**Finding a match for a specified Debye temperature among crystals of two elements**

We searched among 15 crystals of two elements for one with a Debye temperature of 359.0 K, within 20.0 K, calculating the Debye temperature with SCAN in VASP 6.6.1 for one candidate at a time.

The candidates and their volume per atom, taken from earlier calculations, are summarised in the following table.

```
candidate	structure	volume per atom (Å³)
PbTe	rock salt	34.32
HfO2	P4_2/mnm	12.26
SnSe	rock salt	27.02
ZrRu	CsCl type	17.27
GaSb	zinc blende	28.80
ZrC	rock salt	13.03
KI	rock salt	43.96
InN	rock salt	12.58
CsI	rock salt	58.34
AlAs	zinc blende	22.81
TaN	rock salt	10.52
MgAu3	Cu3Au type	16.72
HfRu	CsCl type	16.43
TiO2	P4_2/mnm	10.41
SnTe	rock salt	31.86
```

For crystals of two elements, a larger volume per atom has mostly been found alongside a lower Debye temperature in earlier results, which informed the order in which candidates were examined.

The initial calculation, for ZrC, gives 713.8 K. As the value lies above the target, the search continued with PbTe, which has a larger volume per atom of 34.32 Å³ and gives 185.0 K. Going by a linear estimate through the last two results, the target lies at a volume per atom near 27.31 Å³. Among the remaining crystals, SnSe is closest with 27.02 Å³, and it gives 253.4 K. A straight line through the last two results puts the target at a volume per atom of about 15.75 Å³. Of those left, HfRu comes nearest (16.43 Å³), and it gives 368.6 K. Its value matches the target of 359.0 K within the tolerance, so this is the crystal that was sought.